**Adjustment of share of Sc replaced by Y to reach a chosen mean nearest-neighbour distance for CuScO2 (R-3m)**

Calculations with r2SCAN in the unnamed code serve to establish the share of Sc replaced by Y at which CuScO2 (R-3m) attains a mean nearest-neighbour distance of 1.915 Å, within 0.002 Å. The available runs are restricted to the settings 0, 33.3, 66.7 and 100 %.

The first run, at 0 %, gives 1.895 Å. Because the initial run was made at the extreme setting and its value was too low, the search could continue in one direction only. At 66.7 % the value is 1.916 Å. This meets the target within the tolerance, and the search is concluded. Interpolation between the runs places exactly 1.915 Å at about 63.5 %.